## Matching a required density of states near the Fermi level within a set of crystals that contain ruthenium

Candidates: 11 crystals that contain ruthenium. Wanted: a density of states near the Fermi level of 1.210 states/eV per atom, allowing 0.040 states/eV per atom. Each is calculated in turn with PBE in SIESTA 5.4.2. The crystal structures used here come from relaxations done with PBEsol.

The table gives the mean atomic mass of every candidate, already known before the search.

```
candidate    structure  mean atomic mass (u)
FeRuBi2O6           R3                    67
Co2NiRu3         P-3m1                    80
Sr2NbRuO6         I4/m                    47
AlGaNiRu          P4mm                    64
NiRu              R-3m                    80
Co2IrRu         P4/mmm                   103
TiRuSi4           R-3m                    44
Ni3Pd2RuSi3       Amm2                    64
LaTi2RuO6           Cm                    43
PdRuSi           P-62m                    79
Co3RuSi4            R3                    49
```

Guide for the search: among crystals that contain ruthenium, the mean atomic mass and the density of states near the Fermi level have mostly risen together in earlier results, a higher mean atomic mass going with a higher density of states near the Fermi level. Began with FeRuBi2O6 and got 0.578 states/eV per atom. Too low, so next a crystal with a higher mean atomic mass: Co2IrRu (mean atomic mass 103 u), which gives 1.234 states/eV per atom. Match found: this is the crystal that was looked for. Search closed.